Adjusting the volume per atom to set the pressure of RuTe (zinc blende)

At which volume per atom does the pressure of RuTe (zinc blende) reach -13 GPa, within 1 GPa? We answer this with PBEsol calculations in the unnamed code. The calculations are limited to a fixed set of settings, namely 23.586, 24.077, 25.551, 27.058 and 30.194 Å³.

At 25.551 Å³, the starting point, the result is -4 GPa. So far the value is too high. Since a smaller volume means a higher pressure, the next run moves to the side that this points to, with 27.058 Å³, and gives -8 GPa. From a linear estimate based on the last two runs, the target lies at about 28.94 Å³. Running at 30.194 Å³, the nearest available setting, yields -14 GPa. That is within the tolerance, so the search stops here.